Which of 13 crystals that contain gallium has a bulk modulus of 67 GPa, within 5 GPa? The bulk modulus is calculated with MACE-MPA-0 in MACE, one candidate at a time. The formation energy of every candidate has been calculated before. These values appear in the table.

```json
[
  {"candidate": "GaIn2BiSb2", "structure": "Imm2", "formation energy (eV/atom)": -0.072},
  {"candidate": "AlGa2SbAs2", "structure": "I-4m2", "formation energy (eV/atom)": -0.313},
  {"candidate": "YGa2InO6", "structure": "P-3m1", "formation energy (eV/atom)": -2.360},
  {"candidate": "GaB3Sb3P", "structure": "R3m", "formation energy (eV/atom)": 0.221},
  {"candidate": "GaInAg2O4", "structure": "P-6m2", "formation energy (eV/atom)": -1.240},
  {"candidate": "Zr3TiAl3Ga", "structure": "Pm", "formation energy (eV/atom)": -0.434},
  {"candidate": "Ga2SiSe", "structure": "I-42d", "formation energy (eV/atom)": -0.210},
  {"candidate": "Ga3SbP2", "structure": "Imm2", "formation energy (eV/atom)": -0.320},
  {"candidate": "Al2GaBAs4", "structure": "Pmm2", "formation energy (eV/atom)": -0.197},
  {"candidate": "Cs2LiGaI6", "structure": "P4/mmm", "formation energy (eV/atom)": -1.124},
  {"candidate": "Ga2O3", "structure": "R-3c", "formation energy (eV/atom)": -1.989},
  {"candidate": "Ga2CuSiN4", "structure": "P-6m2", "formation energy (eV/atom)": -0.221},
  {"candidate": "ScAl2GaN4", "structure": "P3m1", "formation energy (eV/atom)": -1.224}
]
```

Earlier results for crystals that contain gallium show that a higher formation energy mostly goes with a lower bulk modulus. This guides the choice among these candidates. We start with AlGa2SbAs2, which gives 59 GPa. Too low. Next comes Zr3TiAl3Ga, whose formation energy is lower at -0.434 eV/atom. Its result is 108 GPa. Too high. Next comes Ga3SbP2, whose formation energy is higher at -0.320 eV/atom. Its result is 68 GPa. Its result meets the target of 67 GPa. This crystal is the answer.